**Selecting from crystals that contain scandium by effective hole mass**

The task: find one of 11 crystals that contain scandium whose effective hole mass is 1.36 mₑ, within 0.05 mₑ. We calculate candidates one by one with PBEsol in CP2K. Before these calculations we relax all structures with r2SCAN. The table below shows the minimum direct gap for each candidate, taken from earlier calculations.

```
candidate         minimum direct gap (eV)
ScAlO3 (R3m)                        4.319
KScZr2O6 (Amm2)                     3.666
Sc4InN5 (R-3m)                      1.327
LuScB2S6 (R-3)                      1.917
Y3Sc3Ta2O14 (C2)                    3.728
LuYSc2O6 (Imm2)                     3.314
ScNbO4 (P-4m2)                      2.091
Sc2O3 (Pbcn)                        3.579
ScAlO3 (Imma)                       3.449
Sc2AlGaO6 (R3)                      4.427
LaScO3 (C2/m)                       3.066
```

Earlier results for crystals that contain scandium show that those with a larger minimum direct gap mostly have a larger effective hole mass. We use this to guide the choice. The search begins with ScAlO3 (Imma), at an effective hole mass of 1.23 mₑ. The result lies below the target. The next candidate needs a larger minimum direct gap. We take Y3Sc3Ta2O14 (3.728 eV) and get 1.72 mₑ. The linear estimate gives a minimum direct gap of about 3.523 eV. Of the crystals left, Sc2O3 lies nearest, at 3.579 eV. We get 1.34 mₑ. This is the crystal we are looking for, so the search ends.